We are given 9 crystals of space group I422 and need one with a Debye temperature of 157.5 K, to within 7.0 K. Candidates are calculated one by one using PET-OMat-S in UPET. Here are the candidates together with their mean nearest-neighbour distance, taken from earlier calculations.

```
candidate  mean nearest-neighbour distance (Å)
In4CuPd                                  2.826
NiRhPb4                                  2.919
HgPdPb4                                  3.077
In4NiCu                                  2.758
Ta4NiPt                                  2.633
Ga4CuIr                                  2.621
MnFeGe4                                  2.538
PtRhPb4                                  2.978
ZnAl4Pd                                  2.626
```

Since earlier results for crystals of space group I422 show that a larger mean nearest-neighbour distance mostly comes with a lower Debye temperature, the mean nearest-neighbour distance serves as a guide.

To start, we take PtRhPb4, which gives 138.3 K. To bring the value up, the next candidate has a smaller mean nearest-neighbour distance: NiRhPb4 (2.919 Å). It returns 156.0 K. This is the crystal we were looking for, so the search ends.